At which biaxial strain in the (001) plane does the volume per atom of In3As2P (Imm2) reach 27.32 Å³, within 0.04 Å³? Calculations with r2SCAN in VASP 6.6.1 answer this question. Runs are restricted to -1.6, -0.8, 0, +0.8 and +1.6 %, and no intermediate settings can be computed.

Starting at 0 %, the calculation yields 27.54 Å³. Because stretching a crystal usually gives it more volume, a value that is too high calls for a move toward −1.6 %. The run there gives 27.13 Å³. From a linear estimate through the last two runs, the target lies at about −0.86 %. The closest setting, −0.8 %, gives 27.34 Å³. With 27.34 Å³ at −0.8 %, the target of 27.32 Å³ is met after three runs.